# Tuning the volume per atom of CoMo2S4 (C2/m) through the biaxial strain in the (010) plane

To find the biaxial strain in the (010) plane at which CoMo2S4 (C2/m) attains a volume per atom of 15.07 Å³, within 0.02 Å³, we performed a series of PBE calculations with VASP 6.6.1. Since runs are possible only at -2.25, -1.5, -0.75 and 0 %, the answer is restricted to these values.

Starting at -2.25 %, we obtain 14.78 Å³. It is known that stretching a crystal usually gives it more volume. As the current result was too low, this pointed to -1.5 % as the next setting, and the run there gave 14.93 Å³.

Drawing a straight line through the last two points suggests that the target is reached at roughly -0.80 %. At the nearest available setting, -0.75 %, the calculation yields 15.07 Å³. This is close enough to the target of 15.07 Å³ to fall within the tolerance, which ended the search.